Task: find the pressure at which the minimum direct gap of HgO (C2/c) reaches 1.52 eV, within 0.01 eV. Calculations with r2SCAN in VASP answer this. The crystal structures were relaxed beforehand with HSE06+D3. At 0, 1.5, 3, 4.5 and 6 GPa a run is possible, and at no other setting.

The first run, at 0 GPa, gives 1.68 eV.

Already at an end of the range, the first run gave a value that is too high. That leaves settings on one side only. Next is 1.5 GPa, which gives 1.59 eV.

A straight line through the last two runs reaches the target near 2.7 GPa. The nearest available setting is 3 GPa, which gives 1.52 eV.

That is within the tolerance of the target, so the search ends.